Which of the crystals of two elements has the wanted mean nearest-neighbour distance

Question: which of 9 crystals of two elements has a mean nearest-neighbour distance of 2.719 Å, within 0.030 Å? We calculate the mean nearest-neighbour distance with rVV10 in VASP, one candidate at a time.

For each candidate we already have the mean atomic mass:

| candidate | structure | mean atomic mass (u) |
|---|---|---|
| SrSi2 | P4_332 | 47.93 |
| MoSe3 | Cmcm | 83.22 |
| MoTe2 | P6_3/mmc | 117.05 |
| TiTe2 | R3m | 101.02 |
| ZnO | P4/nmm | 40.69 |
| AlN | P-6m2 | 20.49 |
| BaSi2 | P4_332 | 64.50 |
| BiS2 | C2/m | 91.03 |
| WS2 | R3m | 82.65 |

Among crystals of two elements, a higher mean atomic mass has mostly gone with a larger mean nearest-neighbour distance in earlier results, so the search uses that.

1. The first crystal calculated is BaSi2. Result: 2.783 Å.
2. Too high, so we go to a lower mean atomic mass: SrSi2 (47.93 u), which gives 2.701 Å.

This crystal meets the condition, and the search ends here.